### Matching a required density of states near the Fermi level within a set of crystals of space group P-6m2 that contain cobalt

The task was to find which of 8 crystals of space group P-6m2 that contain cobalt has a density of states near the Fermi level of 0.39 states/eV per atom, within 0.02 states/eV per atom. The density of states near the Fermi level was calculated for one candidate at a time with SCAN in VASP 6.6.1. Before these calculations, all structures were relaxed with r2SCAN.

The candidates and their known mean atomic mass were as follows.

```
candidate  mean atomic mass (u)
Al6CoPt                   51.99
InCo4Bi                   93.26
TiAl6Co                   33.59
Al6CoNi                   34.94
TaCo6Mo                   78.81
Ti4AlCoN2                 38.17
TiCo6Mo                   62.18
Al6CoAg                   41.09
```

The candidates were ordered using a trend found in earlier results for crystals of space group P-6m2 that contain cobalt: those with a higher mean atomic mass mostly had a higher density of states near the Fermi level.

A first calculation for Ti4AlCoN2 returned 0.74 states/eV per atom.

With the result too high, the search moved to a lower mean atomic mass: TiAl6Co (33.59 u), which gave 0.40 states/eV per atom.

The search ended with TiAl6Co, whose result of 0.40 states/eV per atom met the target. It required two runs in all.